Here 12 crystals that contain ruthenium are screened for a density of states near the Fermi level of 0.40 states/eV per atom, with a tolerance of 0.03 states/eV per atom, by calculating one candidate after the other with HSE06 in the unnamed code.

Each candidate comes with a known mean atomic mass, listed here.

```json
[
  {"candidate": "Al3Rh2Ru", "structure": "P4/mmm", "mean atomic mass (u)": 65},
  {"candidate": "Ba2SrRuSe6", "structure": "R-3", "mean atomic mass (u)": 94},
  {"candidate": "PtRu2", "structure": "Immm", "mean atomic mass (u)": 132},
  {"candidate": "NbRu", "structure": "Cmmm", "mean atomic mass (u)": 97},
  {"candidate": "AgRu", "structure": "CsCl type", "mean atomic mass (u)": 104},
  {"candidate": "RuMo", "structure": "Pmma", "mean atomic mass (u)": 99},
  {"candidate": "Al4Ni3Ru", "structure": "P4/mmm", "mean atomic mass (u)": 48},
  {"candidate": "Ta2RuCN2", "structure": "Pm", "mean atomic mass (u)": 84},
  {"candidate": "Al4Co2RhRu", "structure": "I4/mmm", "mean atomic mass (u)": 54},
  {"candidate": "Ta2CuRu", "structure": "Cmmm", "mean atomic mass (u)": 132},
  {"candidate": "Al2Ru", "structure": "Cmcm", "mean atomic mass (u)": 52},
  {"candidate": "TiRu2MoN4", "structure": "P3m1", "mean atomic mass (u)": 50}
]
```

The choice of candidates is guided by earlier results for crystals that contain ruthenium, in which a higher mean atomic mass has mostly gone together with a higher density of states near the Fermi level.

Starting with Al4Co2RhRu, the calculation gives 0.16 states/eV per atom.

As the result lies below the target, the search continues with Ta2RuCN2, where the mean atomic mass is higher at 84 u, and obtains 0.29 states/eV per atom.

A linear estimate from the last two results points to a mean atomic mass of roughly 109 u. The nearest remaining crystal is AgRu (104 u), and its result is 1.25 states/eV per atom.

A straight line through the last two results puts the target at a mean atomic mass of about 86 u. Of the remaining candidates, Ba2SrRuSe6 comes closest at 94 u, and it gives 0.41 states/eV per atom.

That matches the target of 0.40 states/eV per atom, and the search ends after four runs.